**Tuning the volume per atom of KLiTa2O6 (R3) by pressure**

Here the pressure is varied until the calculated volume per atom of KLiTa2O6 (R3) lies within 0.1 Å³ of 12.0 Å³. All runs use PBE in SIESTA. Runs are possible only at the following settings: 0, 3, 6 and 9 GPa.

The first run, at 0 GPa, gives 12.7 Å³.

It is known that pressure lowers the volume per atom. With the value so far too high, the workflow continues on the side this indicates and calculates 3 GPa, which yields 12.3 Å³.

Following a straight line through the previous two runs, the target should lie near 5.3 GPa. The nearest setting that can be used is 6 GPa, and it yields 12.0 Å³.

With this, the target of 12.0 Å³ is met within the tolerance, and no further runs are needed.